Finding the pressure at which GdCoAgB2 (I-4m2) has the mean nearest-neighbour distance we want

Which pressure brings the mean nearest-neighbour distance of GdCoAgB2 (I-4m2) to 2.144 Å? We accept anything within 0.003 Å. To find out, we run PBEsol in VASP. Nothing between the listed points is computed. The available settings are 0, 4, 8, 12 and 16 GPa.

The first run is at 0 GPa. It gives 2.186 Å.

Right now we are too high. From physics, pressure usually brings the atoms closer together. So the next run should use 4 GPa. That run gives 2.172 Å.

The last two runs define a straight line. That line reaches the target around 12.0 GPa. So we go to 12 GPa, which gives 2.146 Å.

This is close enough to 2.144 Å. We are done, after three runs.